At which biaxial strain in the (001) plane does the in-plane stress of NbPt2Mo (Pm) come to 2.8 GPa, within 0.6 GPa? Calculations with MACE-MPA-0 in MACE answer the question. For this question, the data set offers runs at -2, -1, +1 and +2 % and nowhere else.

A first run at +2 % returns 5.8 GPa. The value so far is too high. Since more stretching needs more tensile stress, the search moves to +1 %, which gives 3.1 GPa. The search stops at +1 %, where the value of 3.1 GPa meets the target of 2.8 GPa.